Task: among 10 crystals of space group P4mm that contain rhodium, find one whose density is 9.31 g/cm³, within 0.10 g/cm³. Candidates are computed one after another. We use r2SCAN in the unnamed code.

The table below lists the known mean atomic mass of each candidate.

```
candidate  mean atomic mass (u)
TaAl3Rh2                  77.95
TiTaAlRh                  89.68
Al3CuPtRh                 73.75
NbAlRhW                  101.66
TiAlCoRh                  59.17
NbAlCuRh                  71.59
NbAlRhRu                  80.97
Al3AgPtRh                 81.13
TiAlRhRu                  69.71
PtRhIr2                  170.61
```

For crystals of space group P4mm that contain rhodium, mean atomic masses and densities mostly rise together in earlier results. So a higher mean atomic mass points to a higher density. The choice follows this rule. TaAl3Rh2 is calculated first. Its density is 8.93 g/cm³. Too low. The next candidate needs a higher mean atomic mass. We take Al3AgPtRh, at 81.13 u. The result is 9.24 g/cm³. This crystal meets the target of 9.31 g/cm³. The search stops here.